Using r2SCAN in VASP 6.6.1, we searched for the biaxial strain in the (100) plane at which the volume per atom of Ti3TaNb4Ru8 (P4mm) equalled 15.200 Å³ within 0.010 Å³. Runs could be carried out only at -0.5, 0, +0.5 and +1 %, so the search was restricted to these settings.

We began at +1 % and obtained 15.482 Å³. The result so far was too high. Since stretching a crystal usually gives it more volume, the next run used +0.5 %, which gave 15.385 Å³. According to a straight line through the two latest points, the target lay near -0.45 %. A run at -0.5 %, as close to this as possible, gave 15.197 Å³. With the result inside the tolerance around the target of 15.200 Å³, the search finished after three runs.